The question is at which share of In replaced by Al the formation energy of Y2Sc3In3N8 (Pmm2) reaches -1.260 eV/atom, within 0.020 eV/atom. We answer it with PBE calculations in VASP. Only 0, 33.3, 66.7 and 100 % are possible settings for a run here.

The first calculation is at 0 %, and it gives -0.984 eV/atom. The first run used an end of the available range and gave a value above the target. Only settings on one side remain, so 66.7 % is run next. It gives -1.246 eV/atom. The result matches -1.260 eV/atom within the tolerance, which ends the search after two runs.